How the biaxial strain in its plane changes the electron affinity of In2TeSe (single layer)

Which biaxial strain in its plane gives In2TeSe (single layer) an electron affinity of 3.834 eV? We accept any result within 0.008 eV. To find out, we run r2SCAN calculations in VASP 6.6.1. Keep in mind that only a few settings are available. They are -1, 0, +1 and +2 %.

Let us start with 0 %. The result is 3.724 eV.

The value falls short of the target. To learn which way to go, we need another point. At +2 % we obtain 3.828 eV.

We have hit the target within the tolerance. The search is over.